Which of 8 films with (001) faces that contain oxygen has an electron affinity of 2.59 eV, within 0.10 eV? The electron affinity is calculated for one candidate at a time with HSE06@PBE in GPAW 26.7.0. Structural relaxation preceded the calculations and was done with PBE. The table lists the band gap of each candidate as obtained in earlier calculations.

\begin{tabular}{lrrr}
\hline
candidate & crystal structure & film & band gap (eV) \\
\hline
ZrSiO4(001) & I4\_1/a & 8.0 Å & 6.084 \\
ZrO2(001) & I4\_1/amd & 16.2 Å & 5.043 \\
Si2SnO6(001) & C2/c & 10.2 Å & 3.041 \\
Ga2O3(001) & C2/m & 11.4 Å & 2.617 \\
GaBiO3(001) & C2/m & 6.9 Å & 3.718 \\
ZrHfO4(001) & P2\_1/c & 10.8 Å & 5.314 \\
ZrGeO4(001) & – & 11 Å, O at the surface & 5.552 \\
MgTa2O6(001) & P4\_2/mnm & 9.3 Å & 4.613 \\
\hline
\end{tabular}

Earlier results for films with (001) faces that contain oxygen show that those with a larger band gap mostly have a smaller electron affinity, which guides the choice of candidates.

The first calculation, of MgTa2O6(001), yields 4.29 eV.

To lower the result, ZrGeO4(001), with a larger band gap of 5.552 eV, is calculated next: 3.27 eV.

Too high, so the search turns to a larger band gap, choosing ZrSiO4(001) (6.084 eV), which gives 2.59 eV.

The search ends here, as this crystal fulfils the requirement.